# Setting the share of In replaced by Ga to match a wanted lattice parameter a for InSe (C2/m)

Goal of this workflow: a lattice parameter a of 4.04 Å (within 0.02 Å) for InSe (C2/m), reached by adjusting the share of In replaced by Ga. Each run is a PBE+D3(BJ) calculation in GPAW 26.7.0. Calculations are possible at 0, 25, 50, 75 and 100 %, and at no other settings.

Our first setting is 50 %, which gives 3.96 Å. Since the result falls short and a single run shows no direction, we check 75 % as well. There the value is 3.90 Å. A straight line through the last two runs reaches the target at about 17 %. The nearest available setting is 25 %, which gives 4.05 Å. Since the value is within the tolerance, the workflow stops at this point.